The aim is to find which of 12 crystals that contain gallium has a basal-plane lattice thermal conductivity at 300 K of 36.2 W/(m K), within 2.0 W/(m K). The basal-plane lattice thermal conductivity at 300 K is calculated with PET-OMat-S in UPET, one candidate at a time. The table below gives the known mean atomic mass of every candidate.

| candidate | structure | mean atomic mass (u) |
|---|---|---|
| Ga3AsP2 | I-4m2 | 57.7 |
| Al2Ga2AsP3 | P3m1 | 45.2 |
| GaAlP2 | P-4m2 | 39.7 |
| GaIn2Sb3 | I-4m2 | 110.8 |
| AlGa3P4 | I-42m | 45.0 |
| ScGaN2 | R3m | 35.7 |
| Ga3InP4 | P-4m2 | 56.0 |
| Ga3B2As5 | R3m | 60.5 |
| GaCuHg2Te4 | I-4 | 130.6 |
| GaAl3As4 | I-42m | 56.3 |
| GaN | P4_2/mnm | 41.9 |
| Al2Ga3P5 | R3m | 41.8 |

Earlier results for crystals that contain gallium show that those with a higher mean atomic mass mostly have a lower basal-plane lattice thermal conductivity at 300 K. This trend guides the choice of the next candidate. The first calculation, for Al2Ga3P5, yields a basal-plane lattice thermal conductivity at 300 K of 48.3 W/(m K). As the result exceeds the target, we turn to a crystal with a higher mean atomic mass, namely Ga3InP4 (56.0 u), which yields 46.6 W/(m K). The value is above the target. The next candidate therefore has a higher mean atomic mass: Ga3AsP2, at 57.7 u, gives 36.3 W/(m K). That value is close enough to the target of 36.2 W/(m K), so this crystal is the one sought.